Locating a wanted maximum atomic spin moment among films that contain nickel

The search covers 10 films that contain nickel and seeks a maximum atomic spin moment of 2.87 μB, within 0.08 μB, using PBE in SIESTA for one candidate after another. Before these calculations, a relaxation with PBEsol fixed the crystal structures. Earlier calculations give the density of states near the Fermi level of each candidate, as the following table lists.

```
candidate          crystal structure                    film  DOS within 0.2 eV of the Fermi level (states/eV per atom)
Ni2Cu3(110)                   I4/mmm                   3.5 Å                                                       1.18
Fe2NiRu(110)                  P4/mmm                   8.4 Å                                                       1.33
CoNiPd(110)                     I4mm                   5.5 Å                                                       1.35
MnFeNi2(100)                   I-4m2                   3.5 Å                                                       1.15
FeCoNi(110)                     I4mm                   8.7 Å                                                       1.09
Fe2NiSi(110)                   F-43m                   3.9 Å                                                       0.79
FeNi3(100)                      Pmmn                   6.0 Å                                                       1.15
Fe4Ni(100)                      C2/m                   5.7 Å                                                       1.02
Mn2NiAuSb2(11-20)                R3m                   8.6 Å                                                       0.38
MnCrNiPd(110)                      –  8 Å, Cr at the surface                                                       1.07
```

Among films that contain nickel, a higher density of states near the Fermi level mostly goes with a smaller maximum atomic spin moment, according to earlier results. The search uses this to choose candidates. The first candidate is Mn2NiAuSb2(11-20). Its maximum atomic spin moment is 4.38 μB. The result exceeds the target. The search moves to a higher density of states near the Fermi level and takes Fe2NiSi(110) (0.79 states/eV per atom), which gives 2.92 μB. This crystal meets the target of 2.87 μB, so no further candidate follows.